Searching among crystals of four elements for a prescribed formation energy

Calculations with PBE in SIESTA are performed on one candidate at a time to find which of 11 crystals of four elements has a formation energy of -2.053 eV/atom, within 0.090 eV/atom. Values of the volume per atom are available from earlier calculations for all candidates and are collected in the table below.

| candidate | structure | volume per atom (Å³) |
|---|---|---|
| NaAlMo2O8 | P2 | 11.24 |
| KNa2Au3Sb2 | R3m | 27.93 |
| V2MnCoAs2 | R3m | 14.24 |
| AlGaCO | P3m1 | 12.51 |
| Ti5Ni2PdSi8 | Pm | 14.32 |
| Ni3Ir3Si2Ge | P-6 | 12.84 |
| HfTi2N2O | I4mm | 10.63 |
| GaInSbAs3 | P3m1 | 29.15 |
| TiTa2NbO8 | Cmm2 | 11.71 |
| Na3SbSe2S2 | Fmm2 | 26.19 |
| CuAuSn4Pb4 | C2 | 27.83 |

Earlier results indicate that, within crystals of four elements, the formation energy mostly rises with the volume per atom: those with a larger volume per atom have a higher formation energy. The search was directed on this basis.

For Ni3Ir3Si2Ge, the first crystal calculated, the formation energy comes out as -0.420 eV/atom. The result lies above the target. Accordingly, HfTi2N2O, whose volume per atom of 10.63 Å³ is smaller, is calculated next and gives -2.080 eV/atom. This crystal meets the target within the tolerance and is thus the one being looked for.